We look for a shear modulus of 37 GPa, within 2 GPa, among 10 crystals that contain silicon. Each candidate is calculated in turn with PBE in CP2K. The table below collects the volume per atom for every candidate, as found in earlier calculations.

| candidate | volume per atom (Å³) |
|---|---|
| PdIrSi2 (Pmm2) | 14.10 |
| WSiGe (I4mm) | 14.57 |
| PtSi (Pnma) | 15.38 |
| Ta2SiGe (Pmm2) | 16.55 |
| HfNiSi (half-Heusler) | 16.11 |
| Si2Sn (I-4m2) | 25.30 |
| Si6Ge5Sn (P31m) | 23.01 |
| Si2Ge3Sn (P3m1) | 24.71 |
| Si3Sn (Fmm2) | 25.32 |
| Si5Ge3 (P-43m) | 21.62 |

The choice is guided by a trend seen earlier for crystals that contain silicon. Those with a larger volume per atom mostly show a lower shear modulus.

First calculated: HfNiSi, giving 88 GPa.

Since the value lies above the target, we take Si6Ge5Sn, whose volume per atom is larger at 23.01 Å³. Its result is 52 GPa.

Above the target. Next is Si2Sn, with a volume per atom of 25.30 Å³, which is larger. The calculation gives 44 GPa.

That is above the target, so the next candidate has a larger volume per atom: Si3Sn, at 25.32 Å³. It gives 37 GPa.

That matches the target 37 GPa within the tolerance, and the search ends after four runs.